Goal: find the pressure at which SbAsTe2Se (C2) has a change in volume per atom of -7.56 % (±0.50 %). All runs used PBEsol in VASP 6.6.1. Runs are only available at 1, 2, 3 and 4 GPa.

A first run at 4 GPa gives -11.22 %. Since the starting run used an extreme setting and fell short, everything left lies on one side of it. 2 GPa is next and gives -6.54 %. The target lies between the results at 2 GPa and 4 GPa, so next is 3 GPa: -8.90 %. 2 GPa and 3 GPa sit next to each other and their results straddle -7.56 %, but both fall outside the tolerance. The nearer one is 2 GPa, at -6.54 %. A linear estimate between them gives roughly 2.4 GPa.

Every run above is in the table below, in the order it was made.

```
pressure (GPa)	change in volume (%)
4	-11.22
2	-6.54
3	-8.90
```